The question is at which pressure the lattice parameter c of HgSnPb2 (Cm) reaches 10.5578 Å, within 0.0200 Å. I answered it with r2SCAN calculations in the unnamed code. We can run the calculations at 0, 1.5, 3, 4.5 and 6 GPa and at no other setting.

A first calculation at 0 GPa returns 10.9013 Å. So far the value is too high. The next setting follows from the fact that pressure usually shortens the lattice parameters, which points to 1.5 GPa. Its result is 10.7946 Å. A straight line through the last two runs reaches the target at about 4.8 GPa. The nearest available setting is 4.5 GPa, which gives 10.6220 Å. Drawing a straight line through the last two results gives roughly 5.6 GPa. The next run is at 6 GPa, the nearest available setting, and gives 10.5536 Å. The value is acceptably close to 10.5578 Å, so no further runs are needed.

All runs mentioned so far are collected below in the order they were run.

```
pressure (GPa)    c (Å)
0               10.9013
1.5             10.7946
4.5             10.6220
6               10.5536
```